I searched for the pressure at which the change in volume per atom of Ir (hcp) is -2.5 %, give or take 0.2 %, using r2SCAN in GPAW 26.7.0. Keep in mind that the calculations can only be done at 5, 10, 15 and 20 GPa.

At 5 GPa, the first result was -1.3 %.

After the first result came back too high at an end of the range, the search could only go one way. 15 GPa was next in line and returned -3.7 %.

A linear estimate from the last two runs gives about 10.0 GPa. Running at 10 GPa, the nearest setting available, gave -2.6 %.

With that, the target of -2.5 % is met within the tolerance, and the search is done.